# Searching crystals that contain carbon for a target shear modulus

This section searches 14 crystals that contain carbon for a shear modulus of 114.4 GPa within 8.0 GPa. Each candidate is calculated in turn with PBEsol in the unnamed plane-wave code.

The following table shows the formation energy of each candidate, taken from earlier calculations.

```
candidate  structure  formation energy (eV/atom)
HfTi3C4       P4/mmm                     -0.8988
Ta2VC3          Immm                     -0.5977
TaW2MoC4        Pmm2                     -0.2483
ScNbC2          R-3m                     -0.6934
TiNb2CN2        P3m1                     -1.1861
Ti2NbC2N        I4mm                     -1.1594
NbRuMoC        P-6m2                     -0.1970
Nb2Si2CN        P4mm                     -0.3583
Mn2FeP6C6      P-31m                      0.5720
TaMoC2         P-6m2                     -0.2472
Ta4NbC5        P-6m2                     -0.2472
NaIn2TlC2      P-6m2                      0.8540
AlWMoC          P3m1                     -0.0840
NbVCN           Pmm2                     -0.7330
```

Earlier results establish a rule that holds for crystals that contain carbon: as the formation energy rises, the shear modulus mostly falls. This rule steers the search. We calculate ScNbC2 first and obtain 172.8 GPa. We continue with NbRuMoC, whose formation energy is higher at -0.1970 eV/atom, because the last result is too high. This yields 120.0 GPa. With this value within the tolerance, the search has found its crystal after two runs.